Determination of the pressure that yields a prescribed density in HfTi2NbSi4 (Pmmm)

At which pressure does the density of HfTi2NbSi4 (Pmmm) come to 6.592 g/cm³, within 0.010 g/cm³? This is determined below with PBE in the unnamed plane-wave code. The settings considered here are restricted to 0, 2, 4 and 6 GPa.

The first run, at 0 GPa, yields 6.305 g/cm³. It is known that pressure raises the density. With the current value too low, the calculation was therefore repeated at 4 GPa, which yielded 6.500 g/cm³. A straight line through the last two runs reaches the target at about 5.9 GPa. The nearest available setting, 6 GPa, gives 6.591 g/cm³. This lies within the tolerance, and the search was concluded after three runs.

For reference, the runs discussed above are collected in the table below in the sequence in which they were carried out.

```
pressure (GPa)	density (g/cm³)
0	6.305
4	6.500
6	6.591
```